Selection of a crystal with a required maximum zone-centre phonon frequency without LO shift from crystals that contain sodium

The question addressed here is which of 10 crystals that contain sodium reaches a maximum zone-centre phonon frequency without LO shift of 678 cm⁻¹, with a tolerance of 10 cm⁻¹. It is answered by calculating the maximum zone-centre phonon frequency without LO shift with r2SCAN in the unnamed plane-wave code, candidate by candidate. Earlier calculations provide the volume per atom for every candidate, as given in the following table.

```
candidate	structure	volume per atom (Å³)
NaCdAgSiS4	I-4	23.1
NaYO2	R-3m	13.8
Na3PSe2S2	Fmm2	23.0
NaMgAs	P4/nmm	22.9
NaTaO2	P6_3/mmc	10.8
NaLuO2	R-3m	13.1
Na3SbSe4	I-43m	26.3
NaBiO2	C2/c	15.5
BaNa2SiSe4	I-42m	28.1
NaLuSe2	R-3m	24.5
```

The search is guided by earlier results for crystals that contain sodium: in these, a larger volume per atom is mostly accompanied by a lower maximum zone-centre phonon frequency without LO shift.

Calculated first, Na3PSe2S2 gives a maximum zone-centre phonon frequency without LO shift of 545 cm⁻¹.

This lies below the target. With its smaller volume per atom of 13.8 Å³, NaYO2 is calculated next and gives 486 cm⁻¹.

The calculation for NaYO2 does not follow the rule of thumb, as the result moves away from the target. Other factors besides the volume per atom therefore play a part, and further candidates are examined. With the value too low, NaTaO2 is chosen next for its smaller volume per atom of 10.8 Å³. The calculation returns 675 cm⁻¹.

The result is within the tolerance, and the search ends with this crystal.